Calculations with PET-OMAD-S in UPET 0.3.1 are used to find which of 16 crystals that contain boron has a transverse speed of sound of 4.5 km/s, within 0.2 km/s. They are made for one candidate at a time. The table below lists the volume per atom of each candidate, as known from earlier calculations.

| candidate | volume per atom (Å³) |
|---|---|
| GaBAs2 (P-4m2) | 17.80 |
| InBSb2 (P3m1) | 25.04 |
| ScAl2B5P8 (Cm) | 14.55 |
| LaRh3B (Pm-3m) | 15.22 |
| B4SbP3 (P-43m) | 12.92 |
| SrB2C2 (I4/mcm) | 11.59 |
| LuBS3 (R-3c) | 20.57 |
| B4AsPN2 (P-42m) | 9.06 |
| B2Te5 (I4/m) | 25.45 |
| GaBSb2 (P3m1) | 22.71 |
| B4SbAs2P (Pmm2) | 14.00 |
| BaBC7 (Amm2) | 12.89 |
| GaB12C2 (R-3m) | 7.79 |
| YRh3B (Pm-3m) | 14.25 |
| In2B3P5 (Imm2) | 15.99 |
| TiV2B6 (R-3m) | 7.88 |

For crystals that contain boron, previous results indicate that the volume per atom and the transverse speed of sound tend to move in opposite directions, those with a larger volume per atom mostly having a lower transverse speed of sound. We use this to pick candidates.

1. We begin with LuBS3 and obtain 2.2 km/s.
2. Too low. Following the rule of thumb, we choose B4SbP3, whose volume per atom of 12.92 Å³ is smaller, and find 5.1 km/s.
3. A straight line through the last two results puts the target at a volume per atom of about 14.50 Å³. Of the remaining candidates, ScAl2B5P8 comes nearest, at 14.55 Å³, and it gives 4.6 km/s.

This crystal is therefore the one we were looking for.